# Screening crystals of three elements for a target effective hole mass

This memo covers a search through 8 crystals of three elements for an effective hole mass of 1.853 mₑ, with a tolerance of 0.070 mₑ. I run rev-vdW-DF2 calculations in CP2K on one candidate at a time.

The candidates and their minimum direct gaps, taken from earlier calculations, are listed below.

\begin{tabular}{lrr}
\hline
candidate & structure & minimum direct gap (eV) \\
\hline
PbBi2Se4 & R-3m & 0.306 \\
LiBS2 & I-42d & 2.373 \\
ZnCd3Te4 & P3m1 & 0.432 \\
CdSnS2 & P-4m2 & 0.902 \\
Na2PtF6 & P-3m1 & 2.361 \\
AlBN2 & P3m1 & 1.677 \\
Al2TeSe & R3m & 1.104 \\
CdGe2I6 & P-3m1 & 2.134 \\
\hline
\end{tabular}

Earlier results for crystals of three elements show that those with a larger minimum direct gap mostly have a larger effective hole mass. I used this to guide the choice.

First run: Al2TeSe, giving 0.315 mₑ. Since the result is below the target, I picked a crystal with a larger minimum direct gap: Na2PtF6, at 2.361 eV. It gives 3.410 mₑ. Linear estimate from the last two results: a minimum direct gap of about 1.729 eV. Nearest remaining candidate: AlBN2, with 1.677 eV. Result: 0.945 mₑ. A linear estimate from the last two results points to a minimum direct gap near 1.929 eV. The closest remaining crystal is CdGe2I6, at 2.134 eV, which gives 1.204 mₑ. Result: no match. Based on the results so far and the search rule, the crystal I am looking for should have a minimum direct gap between 2.134 eV and 2.361 eV, but none of the untried candidates falls in that range. The closest was CdGe2I6, at 1.204 mₑ. Total effort: four runs.